**Finding the strain along [0001] under uniaxial stress at which NbW2Mo3Se6S6 (P-62m) reaches a chosen density**

Calculations with rev-vdW-DF2 in VASP are used to find out which strain along [0001] under uniaxial stress brings the density of NbW2Mo3Se6S6 (P-62m) to 6.770 g/cm³, to within 0.020 g/cm³. It should be kept in mind that runs are possible only at -3, -1.5, 0, +1.5 and +3 %.

The search starts at −3 %, where the result is 6.950 g/cm³. The current result is too high. From physics it is known that stretching a crystal usually lowers its density. Following this, the next run used −1.5 % and gave 6.859 g/cm³.

From the last two runs, a straight line would reach the target near 0.0 %. Since the nearest available setting is 0 %, the next run uses it and gives 6.767 g/cm³. This result is close enough to the target of 6.770 g/cm³, and the search stops after three runs.

For reference, the runs described so far are summarised below in the order in which they were done.

| strain (%) | density (g/cm³) |
|---|---|
| −3 | 6.950 |
| −1.5 | 6.859 |
| 0 | 6.767 |